### Finding the biaxial strain in the (001) plane that gives TiO2 (P4_2/mnm) the wanted volume per atom

For TiO2 (P4_2/mnm), the biaxial strain in the (001) plane is varied until the volume per atom is 10.028 Å³ within 0.010 Å³. Each run is a Buckingham calculation in LAMMPS 22 Jul 2025. The settings open to us are limited to -1, -0.5, 0, +0.5 and +1 %.

The first run, at 0 %, gives 10.122 Å³. Current result too high, and stretching a crystal usually gives it more volume, so the search moves to -1 %. Result: 9.989 Å³. A linear estimate from the last two runs points to about -0.71 %. The closest available setting, -0.5 %, gives 10.055 Å³. No setting meets the target of 10.028 Å³. The results of -1 % and -0.5 %, neighbouring settings, lie on either side of it, but neither is within the tolerance. Closest is -0.5 %, with 10.055 Å³. A straight line between the two results reaches 10.028 Å³ at about -0.70 %.